**Matching a chosen minimum direct gap among crystals that contain cadmium: a worked exercise**

Problem: which of 14 crystals that contain cadmium has a minimum direct gap of 2.72 eV, within 0.08 eV? We calculate the minimum direct gap one candidate at a time, with mBJ in VASP. All crystal structures had been optimized with r2SCAN before the calculations.

We already have the mean atomic mass for each crystal. It is shown in the table.

\begin{tabular}{lrr}
\hline
candidate & structure & mean atomic mass (u) \\
\hline
CdO & R3m & 64 \\
Cd8SeS7 & P2/m & 75 \\
Cd2Hg2TeSeS2 & Amm2 & 112 \\
MgZn8CdSe10 & P3m1 & 72 \\
Ga2Cd3SnO8 & Cm & 52 \\
Cd8Se5S3 & C2/m & 87 \\
Cd4Te2SeS & Pmm2 & 102 \\
Mg4CdS5 & R3m & 37 \\
ZnCd2SeS2 & Imm2 & 72 \\
MgCdTe2 & R3m & 98 \\
Ga2CdS4 & spinel & 54 \\
Mg2ZnCd3Se6 & P2/m & 77 \\
CdCuAgSiS4 & I-4 & 55 \\
MgZn2CdO4 & R3m & 41 \\
\hline
\end{tabular}

Among crystals that contain cadmium, a higher mean atomic mass mostly goes with a smaller minimum direct gap. This is known from earlier results. It helps us choose the next candidate.

1. A first calculation for Cd8Se5S3 yields a minimum direct gap of 0.98 eV.
2. This is too low. So we choose a crystal with a lower mean atomic mass: MgZn2CdO4, with 41 u. It gives 1.95 eV.
3. The last result lies below the target. We pick Mg4CdS5, since its mean atomic mass of 37 u is lower. Its result is 3.64 eV.

Step one is to fix the range. By the search rule and the results so far, the mean atomic mass of the wanted crystal lies between 37 u and 41 u. Step two is to compare the untried candidates with this range. No candidate falls within it. The closest result stays with MgZn2CdO4, at 1.95 eV.